The task is to find the biaxial strain in the (0001) plane that gives GaInN2 (R3m) a density of 6.68 g/cm³ within 0.02 g/cm³. Each run is a PET-MAD-S 1.6 calculation in UPET 0.3.1. We can run the calculations at -3.6, -2.4, -1.2 and 0 % and at no other setting.

At 0 %, the first calculation gives 6.56 g/cm³. So far the value is too low. The next setting follows from the fact that stretching a crystal usually lowers its density, which points to -2.4 %. Its result is 6.80 g/cm³. A linear estimate from the last two points puts the target near -1.2 %. The closest setting that can be run is -1.2 %, and it gives 6.68 g/cm³. This is close enough to 6.68 g/cm³, and the search ends after three runs.